The minimum direct gap of 14 crystals that contain indium is calculated one by one with PBE in VASP until one comes to 3.335 eV within 0.100 eV. The candidates and their mean atomic masses, known in advance:

| candidate | mean atomic mass (u) |
|---|---|
| Ga2InBN4 (Cm) | 40.14 |
| La2ScInO6 (Fm-3m) | 53.36 |
| LiInO2 (R-3m) | 38.44 |
| Zr2InAgO6 (I-42m) | 50.11 |
| ScAl2InN4 (R3m) | 33.72 |
| Al2In3BP6 (Cm) | 49.59 |
| Sc3GaIn2N6 (C2/m) | 43.19 |
| YGa4InN6 (Cm) | 47.22 |
| GaIn5P6 (P3m1) | 69.14 |
| Al2Ga3InAs6 (Cm) | 68.96 |
| Mg2In2CdSiO8 (Cm) | 39.05 |
| YSc2InN4 (P4mm) | 43.71 |
| Sc3InN4 (I4/mmm) | 38.21 |
| InB3N4 (P-43m) | 25.41 |

Earlier results for crystals that contain indium show that those with a higher mean atomic mass mostly have a smaller minimum direct gap. This trend guides the choice of candidates, and it applies only to crystals that contain indium.

First candidate: LiInO2, giving 2.377 eV. Below target, so a lower mean atomic mass is needed. ScAl2InN4, at 33.72 u, gives 2.407 eV. The result falls short of the target. Next is InB3N4, whose mean atomic mass is lower at 25.41 u, and it gives 3.396 eV. This matches the target of 3.335 eV within the tolerance, so the crystal is the one looked for.